# Adjusting the share of B replaced by Ga to set the lattice parameter a of BAs (wurtzite)

At which share of B replaced by Ga does the lattice parameter a of BAs (wurtzite) reach 3.7270 Å, within 0.0500 Å? We answer this with a series of MACE-MPA-0 calculations in MACE 0.3.16. Runs were possible at 0, 33.3, 66.7, 83.3 and 100 % and at no other settings, which limits the question to these points.

A first calculation at 100 % gives 4.0540 Å. With the first run at a limit of the range and its value too high, the search could move in one direction only. It turned next to 83.3 %, and the result was 3.9514 Å. A linear estimate from the last two runs points to about 47 %, so we run at 33.3 %, the closest available setting, and obtain 3.6007 Å. Following a linear estimate of about 51 % from the last two runs, we take the closest available setting, 66.7 %, which gives 3.8385 Å. No setting reached the target. The neighbouring settings 33.3 % and 66.7 % bracket 3.7270 Å, but neither result falls within the tolerance. The closer of the two is 66.7 %, at 3.8385 Å, and a straight line between the two results reaches the target at about 51 %.